On the biaxial strain in the (0001) plane required for a given volume per atom of CoSn (P6/mmm)

This problem asks for the biaxial strain in the (0001) plane that brings the volume per atom of CoSn (P6/mmm) to 16.2 Å³, within 0.1 Å³. Each run is an LDA calculation in GPAW 26.7.0. The settings for which runs can be made are limited to 0, +1.2, +2.4 and +3.6 %. Values between or beyond these cannot be calculated.

A first run is made at 0 %. It gives 15.9 Å³.

The result so far is too low, and since stretching a crystal usually gives it more volume, the setting +1.2 % is the appropriate next step. It gives 16.2 Å³. The result agrees with the target of 16.2 Å³ within the tolerance, so the search is complete after two runs.